## Finding a target effective hole mass among crystals of 5 elements

Which of 8 crystals of 5 elements has an effective hole mass of 1.875 mₑ, within 0.070 mₑ? We calculate the effective hole mass for one candidate at a time with PBE+D3 in SIESTA 5.4.2. From earlier calculations, the band gap of every candidate is already known:

| candidate | band gap (eV) |
|---|---|
| KNaLi2I2Cl2 (R3m) | 3.55 |
| ZnBeGe2As2P2 (C2) | 0.66 |
| CuH4C5SN3 (P2_1) | 1.26 |
| Cs2BaSnBr5Cl (Amm2) | 1.89 |
| Cs2CdSnBr5Cl (Amm2) | 0.66 |
| Cs2SnPbBr5Cl (Amm2) | 0.92 |
| MgZn2CdSi2O8 (C2/m) | 2.15 |
| Al2GaInSiO8 (Cm) | 2.28 |

Among crystals of 5 elements, a larger band gap mostly goes with a larger effective hole mass, according to earlier results. The search uses this to choose among the candidates.

1. A calculation on Cs2CdSnBr5Cl opens the search and returns 0.236 mₑ.
2. To bring the result up toward the target, we choose a larger band gap: Al2GaInSiO8 with 2.28 eV, giving 2.705 mₑ.
3. A linear estimate from the last two results points to a band gap near 1.74 eV. The closest remaining candidate is Cs2BaSnBr5Cl, at 1.89 eV, and it yields 0.306 mₑ.
4. The last two results suggest, by a linear estimate, a band gap of about 2.15 eV, so the next candidate is MgZn2CdSi2O8 (2.15 eV). Its result is 1.127 mₑ.

The search ends here without a match. The results so far and the search rule place the wanted crystal at band gap between 2.15 eV and 2.28 eV, but none of the untried candidates falls in that range. The closest result is that of MgZn2CdSi2O8, at 1.127 mₑ.